Matching a target electron affinity within films that contain oxygen

This search covers 15 films that contain oxygen. It looks for an electron affinity of 3.02 eV, within 0.10 eV. Each run is a PBE calculation in GPAW 26.7.0 for a single candidate. The following table gives the mean nearest-neighbour distance of the candidates. These values come from earlier calculations.

| candidate | crystal structure | film | mean nearest-neighbour distance (Å) |
|---|---|---|---|
| CaLaAlO4(100) | I4mm | 5.6 Å | 2.03 |
| Ag2O3(010) | Fdd2 | 6.5 Å | 1.98 |
| NbAlO4(010) | Cmmm | 9.9 Å | 1.92 |
| SiO2(100) | Pna2_1 | 5.1 Å | 1.64 |
| ZrHfO4(010) | Pc | 15.9 Å | 2.03 |
| ZrO2(100) | Pca2_1 | 8.0 Å | 2.01 |
| AlInO3(001) | C2/m | 11.7 Å | 1.85 |
| Ta2O5(010) | Cmmm | 19.7 Å | 1.95 |
| Ba2YTaO6(110) | Fm-3m | 12.0 Å | 2.17 |
| InCu3O2(0001) | R-3m | 13.1 Å | 1.96 |
| Si2SO3(0001) | – | 7 Å, S at the surface | 1.69 |
| BaSrO2(110) | P4/mmm | 8.2 Å | 2.60 |
| Mg2ZnO3(001) | Immm | 13.6 Å | 2.08 |
| InCuO2(11-20) | R3m | 7.0 Å | 1.98 |
| ZnO(110) | rock salt | 6.1 Å | 2.02 |

For films that contain oxygen, earlier results link the mean nearest-neighbour distance to the electron affinity. A larger mean nearest-neighbour distance mostly means a smaller electron affinity. Candidates are chosen accordingly.

InCuO2(11-20) is calculated first. It gives 4.56 eV.

The last result is too high. A crystal with a larger mean nearest-neighbour distance is next. This is Ba2YTaO6(110), with a mean nearest-neighbour distance of 2.17 Å. It gives 2.84 eV.

A linear estimate from the last two results gives a mean nearest-neighbour distance of about 2.15 Å. The closest remaining candidate is Mg2ZnO3(001), with 2.08 Å. Its result is 2.95 eV.

The condition is fulfilled by this crystal. No further candidates are examined.